Goal: among 10 crystals that contain tellurium, one with a density of 6.105 g/cm³, within 0.100 g/cm³. The density is calculated per candidate with vdW-DF-C09 in SIESTA 5.4.2. The following table gives the known mean atomic mass for each candidate.

```json
[
  {"candidate": "ScSb3Te5Se (Pm)", "mean atomic mass (u)": 112.7},
  {"candidate": "Ge2Sb2Te4S (R3m)", "mean atomic mass (u)": 103.5},
  {"candidate": "TaPt2SnTe8 (P2/m)", "mean atomic mass (u)": 142.6},
  {"candidate": "AlInTeSe2 (R3m)", "mean atomic mass (u)": 85.5},
  {"candidate": "ZrTeSe (P3m1)", "mean atomic mass (u)": 99.3},
  {"candidate": "CdHgTeS (P3m1)", "mean atomic mass (u)": 118.2},
  {"candidate": "TaTe2 (P6_3/mmc)", "mean atomic mass (u)": 145.4},
  {"candidate": "In3AuSb2Te2 (P-4m2)", "mean atomic mass (u)": 130.0},
  {"candidate": "Sc2GeSb2Te7 (P-3m1)", "mean atomic mass (u)": 108.3},
  {"candidate": "W4Te5S3 (Cm)", "mean atomic mass (u)": 122.5}
]
```

Earlier results for crystals that contain tellurium show that those with a higher mean atomic mass mostly have a higher density. This guides the choice of the next candidate.

The search begins with In3AuSb2Te2, which gives 6.244 g/cm³. We need a lower value and therefore a lower mean atomic mass. The next candidate, W4Te5S3 (122.5 u), yields 9.169 g/cm³. The result for W4Te5S3 moved away from the target, against the rule of thumb. The mean atomic mass is therefore not all that counts, and the search goes on. Since the value is above the target, the next choice is AlInTeSe2, whose mean atomic mass is lower at 85.5 u. The result is 5.638 g/cm³. The value is too low. ZrTeSe, with a higher mean atomic mass of 99.3 u, comes next and gives 6.085 g/cm³. With this result the target of 6.105 g/cm³ is met, and the search among the crystals is complete.